Can one of 11 crystals of space group C222 reach a minimum direct gap of 4.88 eV? A match within 0.10 eV counts. We test candidates one after another with LAK, run in VASP 6.6.1. These calculations start from structures that were already relaxed with PBEsol.

For each candidate, the table shows its known mean atomic mass.

```
candidate   mean atomic mass (u)
Si2SnO6                     30.1
HfSi2O6                     36.7
SnC2O6                      26.5
TiSi2O6                     22.2
Al2SbAs                     62.7
HfTi3O8                     37.5
Ge2SnO6                     40.0
Ti2GeO6                     29.4
ZrHfGe2Se8                  87.2
ZrHfTi2O8                   41.1
In6AsP5                     76.6
```

A rule of thumb guides the next pick. In earlier results for crystals of space group C222, those with a higher mean atomic mass mostly have a smaller minimum direct gap.

For Ge2SnO6, the first candidate, the minimum direct gap is 3.27 eV. That falls short. Next is TiSi2O6, whose mean atomic mass is lower at 22.2 u. The calculation yields 4.91 eV. That is close enough to 4.88 eV. The search among the crystals ends here.